For MgO (rock salt), the biaxial strain in the (001) plane is varied until the static permittivity reaches 11.0, within 0.1. Each value comes from PBE in VASP. The calculations can be run at -1.6, -0.8, 0, +0.8 and +1.6 % and at no other settings.

Starting at 0 %, the result is 10.7. The result lies below the target. To find the direction, a second run at -1.6 % follows, giving 10.3. That moved away from the target. We turn around and run at +0.8 %, which gives 11.2. Neither 0 % nor +0.8 % gives a result within the tolerance, although the target 11.0 lies between them and no setting lies in between. Of the two, +0.8 % is closer, with 11.2. A linear estimate places the target at about +0.48 %.